The target is a Sommerfeld coefficient of 2.25 mJ/(K²·mol of atoms) for Ru (hcp), within 0.01 mJ/(K²·mol of atoms). We calculate with PBEsol+DMFT in w2dynamics to locate the strain along [1-100] under uniaxial stress that gives it. We take the crystal structures as relaxed with r2SCAN and do not relax them again. DMFT describes the paramagnet at 600 K. Runs are available at 0, +1.2, +2.4 and +3.6 % and at no other setting.

Our first run uses 0 % and returns 2.17 mJ/(K²·mol of atoms). Because the first run sits at an extreme setting and falls short of the target, every remaining candidate lies on one side of it. The next run uses +2.4 % and yields 2.25 mJ/(K²·mol of atoms). The value is close enough to the target, so the search concludes after two runs.